### Screening of crystals that contain barium for a target mean nearest-neighbour distance

The search covers 10 crystals that contain barium, with the aim of finding a mean nearest-neighbour distance of 3.2910 Å (tolerance 0.0500 Å). Candidates were calculated one after another with PBEsol in Quantum ESPRESSO. The following table lists the known mean atomic mass of each candidate.

| candidate | structure | mean atomic mass (u) |
|---|---|---|
| BaNi2P2 | I4/mmm | 63 |
| BaCuP | P6_3/mmc | 77 |
| BaCo2CN | Fmmm | 56 |
| BaCdFeH6 | F-43m | 35 |
| Ba2NbFeO6 | Fm-3m | 52 |
| BaSrIr2O6 | P4/mmm | 71 |
| Ba2CuClO2 | R-3m | 68 |
| BaBr2 | fluorite | 99 |
| BaSe | CsCl type | 108 |
| BaCaTi2O6 | P4mm | 37 |

Earlier results for crystals that contain barium show that those with a higher mean atomic mass mostly have a larger mean nearest-neighbour distance. This trend guided the choice of candidates.

1. For Ba2NbFeO6, the first candidate, the calculated mean nearest-neighbour distance is 2.1727 Å.
2. The result is too low. The next candidate, BaBr2, has a higher mean atomic mass (99 u) and gives 3.2959 Å.

With this result within the tolerance, the search is complete. It required two runs.